Tuning the lattice parameter c of AuBi3 (P4/mmm) through the pressure

Which pressure brings the lattice parameter c of AuBi3 (P4/mmm) to 11.9257 Å, give or take 0.0100 Å? The answer comes from PBEsol calculations in VASP 6.6.1. No values are stored for settings other than 0, 1, 2, 3 and 4 GPa.

The first run, at 0 GPa, gives 12.1222 Å.
It is known that pressure usually shortens the lattice parameters. With the current value too high, the next setting is 2 GPa, and it gives 12.0164 Å.
Following a straight line through the last two points, the target should be reached near 3.7 GPa. At 4 GPa, the closest available setting, the result is 11.9240 Å.
This is within the tolerance, so the search ends here.